This section reports on a search for the strain along [111] under uniaxial stress at which Si3SnC4 (P-43m) attains a uniaxial stress of -4.4 GPa, with a tolerance of 0.6 GPa. All runs use MACE-MPA-0 in MACE 0.3.16. The runs are restricted to -1.6, -0.8, +0.8 and +1.6 %, and no other settings are available.

The initial run was made at +1.6 % and produced 5.7 GPa.

Because more stretching needs more tensile stress, a value that is too high indicates which side of the range to pursue. The run at +0.8 % was chosen on that basis and yields 2.9 GPa.

A linear estimate from the last two results places the target at about -1.29 %. The run was made at -1.6 %, the closest setting available, and yielded -5.6 GPa.

Since the target falls between the values obtained at -1.6 % and +0.8 %, an intermediate setting, -0.8 %, was chosen next. The result was -2.8 GPa.

Although the target of -4.4 GPa lies between the results of the neighbouring settings -1.6 % and -0.8 %, neither result is within the tolerance, and the search concludes here. The closest is -1.6 %, with -5.6 GPa. A linear estimate between the two results puts the target near -1.26 %.